We run VASP with PBE0 at several values of the biaxial strain in the (001) plane until the band gap of SrCa2F6 (I4/mmm) lies within 0.010 eV of 9.453 eV. We take the crystal structures as relaxed with PBE and do not relax them again. The setup permits runs at -2, -1, 0, +1 and +2 %. No intermediate or further settings enter the calculation.

We start at 0 % and obtain 9.702 eV. We are above the target and do not yet know the direction, so we probe -1 %. The result is 9.734 eV. The last step goes the wrong way, so we move to +1 %, on the other side. It gives 9.580 eV. Drawing a straight line through the last two results, we expect the target at about +2.6 %. The run at +2 %, the nearest setting, yields 9.449 eV. The value falls within the tolerance. We stop the search.